Calculations with PBE+D3(BJ), carried out in VASP, are used to find the biaxial strain in the (0001) plane at which Se (P3_121) has a maximum zone-centre phonon frequency without LO shift of 197.06 cm⁻¹, to within 0.60 cm⁻¹. At settings other than -3, -1.5, 0, +1.5 and +3 %, no runs could be done.

The search begins at 0 %, where the result is 202.92 cm⁻¹. This value is too high. Since a single run does not indicate in which direction to proceed, a second run is made at +3 %. It gives 208.61 cm⁻¹.

A linear estimate from the last two results places the target near −3.1 %. The run is made at −3 %, the closest available setting, and yields 197.28 cm⁻¹. This lies within the tolerance, and the search ends after three runs.